### A target band gap among crystals that contain barium

Which of 11 crystals that contain barium has a band gap of 1.93 eV, within 0.20 eV, is determined by calculating the band gap for one candidate at a time with AM05 in ABINIT 10.8.3. The mean atomic mass is already known for each candidate and is listed below.

| candidate | structure | mean atomic mass (u) |
|---|---|---|
| BaAgF3 | cubic perovskite | 60 |
| BaO | rock salt | 77 |
| Ba2ZrSnO6 | Fm-3m | 58 |
| KBaF3 | cubic perovskite | 47 |
| BaLiF3 | cubic perovskite | 40 |
| BaSrZrTiO6 | F-43m | 46 |
| BaSrO2 | P4/mmm | 64 |
| BaO2 | I4/mmm | 56 |
| Ba2ZrTiO6 | Fm-3m | 51 |
| BaNaF3 | cubic perovskite | 43 |
| BaSrZrSnO6 | F-43m | 53 |

Among crystals that contain barium, a higher mean atomic mass has mostly gone with a smaller band gap in earlier results. The choice of candidate is guided by this.

For BaSrZrTiO6, the first candidate, a band gap of 2.42 eV is obtained. With the result too high, KBaF3 is calculated next, as its mean atomic mass of 47 u is higher. The value obtained is 4.51 eV. A step away from the target is seen for KBaF3, against the rule of thumb. The mean atomic mass is thus not all that matters. The search is resumed. As the last value lies above the target, BaSrO2, with a higher mean atomic mass of 64 u, follows. It yields 2.14 eV. A higher mean atomic mass is sought because the last value is too high. The candidate BaO (77 u) is taken and gives 1.97 eV. This result is close enough to 1.93 eV, and the crystal is taken as the one sought. In total, four runs were made.